Looking among crystals that contain chromium for one with the wanted maximum zone-centre phonon frequency without LO shift

Among 12 crystals that contain chromium, I looked for one with a maximum zone-centre phonon frequency without LO shift of 704.93 cm⁻¹ to within 20.00 cm⁻¹. The calculations were done with PET-OMat-S in UPET, one candidate at a time.

Below, each candidate is listed with its mean atomic mass, which was known beforehand.

| candidate | structure | mean atomic mass (u) |
|---|---|---|
| Ti3CrC2 | P6_3/mmc | 36.60 |
| KLaCr2O6 | P4/mmm | 37.80 |
| Cr3GeO8 | Pmmm | 29.72 |
| CrNiB8 | C2/m | 19.72 |
| CrGaFeCo | F-43m | 59.12 |
| ZrNb2Cr2N5 | Imm2 | 45.11 |
| Ti8Cr | I4/mmm | 48.33 |
| ZrHf2CrC4 | C2/m | 68.53 |
| Cr2BiPO6 | R3 | 43.99 |
| MnCrGeP | P3m1 | 52.63 |
| MnCrBi2 | P-3m1 | 131.22 |
| TiCrPb2O6 | P4/mmm | 61.03 |

What helps here is that, for crystals that contain chromium, earlier results show a higher mean atomic mass mostly going with a lower maximum zone-centre phonon frequency without LO shift. I picked candidates on that basis.

1. I started with KLaCr2O6, which gave 512.29 cm⁻¹.
2. Too low, so the search moved to a lower mean atomic mass. The next candidate, CrNiB8 with 19.72 u, gave 894.72 cm⁻¹.
3. From the two latest results, a straight line suggests a mean atomic mass of roughly 28.69 u. Among the remaining candidates, Cr3GeO8 is closest with 29.72 u. Its result was 744.09 cm⁻¹.
4. The linear estimate from the last two results is a mean atomic mass of about 32.32 u. The remaining candidate nearest to that is Ti3CrC2, at 36.60 u, and it gave 700.74 cm⁻¹.

Since that is close enough to 704.93 cm⁻¹, this crystal is the one the search was meant to find, and the search ends after four runs.